We want the biaxial strain in the (110) plane at which the mean nearest-neighbour distance of ZnTe (zinc blende) reaches 2.620 Å, within 0.002 Å, and we find it with rSCAN calculations in GPAW 26.7.0. The runs are limited to -1.5, -1, -0.5 and 0 %, and nothing in between.

At 0 %, our first calculation gives 2.639 Å. Right now we are too high. Here the physics helps: stretching a crystal usually moves its atoms apart. That points us to -1 %, which gives 2.623 Å. That step goes the right way but not far enough, so we push on to -1.5 %, which gives 2.615 Å. No setting does the job. The neighbours -1.5 % and -1 % bracket 2.620 Å, but both miss the tolerance. Of the two, -1 % gets nearest, with 2.623 Å. Interpolating linearly between them, we would hit 2.620 Å at about -1.19 %.

The table below lists every run from above, in the order we ran them.

| strain (%) | mean nearest-neighbour distance (Å) |
|---|---|
| 0 | 2.639 |
| -1 | 2.623 |
| -1.5 | 2.615 |